Calculations with PBE in VASP were used to find the share of Cd replaced by Zn at which MnCdTe2 (P312) has a net spin moment per atom of 1.11 μB, within 0.01 μB. Runs can only be carried out at the following settings: 0, 33.3, 66.7 and 100 %.

The first run, at 33.3 %, gave 1.17 μB. Too high a value was obtained, and one run does not show which way to go. A second run at 100 % gave 1.11 μB. This lies within the tolerance, and the search was stopped after two runs.